Tuning the mean nearest-neighbour distance of ScN (P6_3/mmc) by strain along [0001] under uniaxial stress

At which strain along [0001] under uniaxial stress does the mean nearest-neighbour distance of ScN (P6_3/mmc) come to 2.136 Å, to within 0.001 Å? This question is addressed through PBEsol calculations carried out in the unnamed plane-wave code. Only the settings -3, -2, -1 and 0 % are open to calculation in the present work.

The initial run was made at 0 % and produced 2.131 Å. The starting setting was the most extreme one available. Its value fell short of the target. Settings on the far side do not exist, so the search moved the other way. With -2 %, the value is 2.141 Å. A straight line through the last two runs reaches the target at about -1.0 %. The nearest available setting is -1 %, which gave 2.136 Å. The tolerance is met, and the search is accordingly closed.